The volume per atom at which the pressure of Zn (fcc) reaches -1.4 GPa, within 0.4 GPa, is determined from PBE0 calculations performed with VASP. Only the settings 14.563, 15.473, 16.079 and 16.08 Å³ were accessible to the calculations.

At 16.079 Å³, a value of -3.6 GPa is obtained. The current value was too low. Given that a smaller volume means a higher pressure, a run at 15.473 Å³ was carried out, and -1.3 GPa was found. With this value, the target of -1.4 GPa is reached within the tolerance after two runs, and the search was stopped.